**Matching a wanted maximum zone-centre phonon frequency without LO shift within a set of crystals that contain gadolinium**

The task is to find, among 15 crystals that contain gadolinium, a crystal with a maximum zone-centre phonon frequency without LO shift of 290.46 cm⁻¹, within 20.00 cm⁻¹. We calculate the maximum zone-centre phonon frequency without LO shift for one candidate after another, with PBEsol in VASP 6.6.1. Earlier calculations provide the volume per atom of every candidate, which we collect here.

```
candidate              volume per atom (Å³)
GdN (rock salt)                        14.9
GdN (zinc blende)                      18.4
GdPtSb (half-Heusler)                  23.6
GdS (rock salt)                        21.1
GdSn3 (Cu3Au type)                     25.1
GdCd (CsCl type)                       25.6
GdIn (CsCl type)                       26.2
GdCu (CsCl type)                       20.4
GdPtBi (half-Heusler)                  24.9
KGdO2 (R-3m)                           16.3
GdMg (CsCl type)                       27.0
Gd2SO2 (I4/mmm)                        16.9
Gd2TeO2 (I4/mmm)                       19.2
Gd2O3 (P-3m1)                          13.9
GdS (zinc blende)                      29.1
```

Among crystals that contain gadolinium, a larger volume per atom has mostly gone together with a lower maximum zone-centre phonon frequency without LO shift in earlier results. This helps us decide which candidate to try next.

The calculation for Gd2SO2 comes first and gives 540.25 cm⁻¹. This is too high, so we turn to a crystal with a larger volume per atom: GdSn3, whose volume per atom is 25.1 Å³. It gives 138.71 cm⁻¹. From a linear estimate based on the last two runs, the target should lie at a volume per atom near 22.0 Å³. The closest candidate left is GdS (rock salt), with 21.1 Å³. Its result is 282.33 cm⁻¹. That matches the target of 290.46 cm⁻¹, so this is the crystal we wanted, and the search is complete after three runs.